The share of Fe replaced by Ni at which Fe2P (P-62m) reaches a target lattice parameter c

We searched for the share of Fe replaced by Ni at which the lattice parameter c of Fe2P (P-62m) equals 3.4001 Å to within 0.0007 Å. All runs used PBEsol as implemented in VASP. The accessible settings are restricted to 0, 5.56, 8.33 and 16.67 %.

The initial run at 0 % resulted in 3.4044 Å.

Starting at the limit of the range, the first run gave too high a value. The remaining settings all lie on one side of it. Of these, 8.33 % comes next. Its run gives 3.3980 Å.

From the last two runs, a linear estimate puts the target at about 5.6 %. The run at the nearest setting, 5.56 %, yielded 3.3998 Å.

This meets the tolerance. In total, the search required three runs.

The following table summarizes every run in the sequence in which it was carried out.

```
share replaced (%)   c (Å)
0                   3.4044
8.33                3.3980
5.56                3.3998
```